The task is to identify, among 14 crystals that contain lithium, a crystal whose density equals 4.35 g/cm³ within 0.20 g/cm³. Calculations are performed with rev-vdW-DF2 in VASP for one candidate at a time.

Already available for every candidate is the mean atomic mass, listed in the following table.

| candidate | mean atomic mass (u) |
|---|---|
| LiMg2P2 (I4/mmm) | 23.50 |
| LiPd2Sn (Heusler) | 84.62 |
| Li2ICl (Amm2) | 44.06 |
| LiInO (Pma2) | 45.92 |
| LiSi4Sn2 (Amm2) | 50.96 |
| RbLiSe (P4/nmm) | 57.13 |
| LiAuMoCl6 (R3) | 56.95 |
| NaLi7O4 (Cm) | 11.30 |
| LiAgReI6 (R3) | 118.05 |
| LiCd2P2 (I4/mmm) | 58.74 |
| LiCu2P2 (I4/mmm) | 39.20 |
| Li2MgCuF6 (P4/mmm) | 21.57 |
| LiBr (I4/mmm) | 43.42 |
| LiIn2Sn (Heusler) | 88.82 |

For crystals that contain lithium, earlier results indicate that a higher mean atomic mass mostly comes with a higher density, so the next candidate is picked accordingly. The calculation for Li2MgCuF6, the first candidate, yields 2.98 g/cm³. This is too low, so the next candidate should have a higher mean atomic mass. We choose LiBr, whose mean atomic mass is 43.42 u, and obtain 2.98 g/cm³. Because the last result is too low, we move to LiCd2P2, whose mean atomic mass of 58.74 u is higher. The calculation yields 4.64 g/cm³. From the last two results on a straight line, the target lies at about 56.06 u in mean atomic mass. The run on LiAuMoCl6 (56.95 u) gives 4.22 g/cm³. That agrees with the target of 4.35 g/cm³ closely enough, so this is the crystal in question, and the search stops.